So for V2Co3Cu3 (C2/m), we're looking for the strain along [001] under uniaxial stress where the volume per atom comes out at 11.41 Å³, within 0.01 Å³. The runs are PET-OMat-S, done in UPET. Runs are possible at -4.5, -3, -1.5 and 0 %. That's the full list.

At 0 %, the result is 11.53 Å³. That's our starting point.

The last value was too high. We know stretching a crystal usually gives it more volume. That tells us the side to search. -3 % is next, and it gives 11.45 Å³.

The straight line through the last two results reaches the target near -4.5 %. So next is -4.5 %, the closest we have. That gives 11.42 Å³.

That is inside the tolerance. We end the search after three runs.

Here is the full list of runs, in the order they were done.

| strain (%) | volume per atom (Å³) |
|---|---|
| 0 | 11.53 |
| -3 | 11.45 |
| -4.5 | 11.42 |